The question is which of 10 crystals of space group R3m has a density of 4.104 g/cm³. A tolerance of 0.200 g/cm³ is allowed. Each candidate is calculated one at a time with PBEsol in Quantum ESPRESSO 7.5.

The table below lists the known mean atomic mass of each candidate.

\begin{tabular}{lr}
\hline
candidate & mean atomic mass (u) \\
\hline
ZnPbSe2 & 107.63 \\
ZnHg2PbTe4 & 148.02 \\
TaNbCN & 74.97 \\
Zn3Cd2Te4Se & 101.03 \\
CdGe3S4 & 57.32 \\
NaCNO & 16.25 \\
NbAg3TeS3 & 80.04 \\
YScN2 & 40.47 \\
CdHg3Se4 & 128.76 \\
BaCaCl2F2 & 47.72 \\
\hline
\end{tabular}

For crystals of space group R3m, mean atomic masses and densities mostly rise together in earlier results. So a higher mean atomic mass points to a higher density. The choice follows this rule. We start with ZnHg2PbTe4. The result is 6.954 g/cm³. Too high. The next candidate needs a lower mean atomic mass. We take Zn3Cd2Te4Se, at 101.03 u. The result is 5.743 g/cm³. The last two results define a straight line. It reaches the target at a mean atomic mass of roughly 37.43 u. The nearest candidate left is YScN2, at 40.47 u, which gives 4.205 g/cm³. This matches the target of 4.104 g/cm³. The crystal sought is found after three runs.